## Finding the biaxial strain in the (10-10) plane that gives Ga5SbAs2P2 (R3m) a target density

We run UPET 0.3.1 with PET-MAD-S 1.6+D3(BJ) at several values of the biaxial strain in the (10-10) plane until the density of Ga5SbAs2P2 (R3m) lies within 0.008 g/cm³ of 5.135 g/cm³. We restrict the calculations to the settings -2.4, -1.6, -0.8 and 0 %, since the setup admits no others.

We begin with a run at -2.4 %. It gives 5.197 g/cm³.

So far the value is too high. We know that stretching a crystal usually lowers its density. The next run therefore uses -1.6 % and returns 5.140 g/cm³.

That meets the tolerance, so no further run is needed.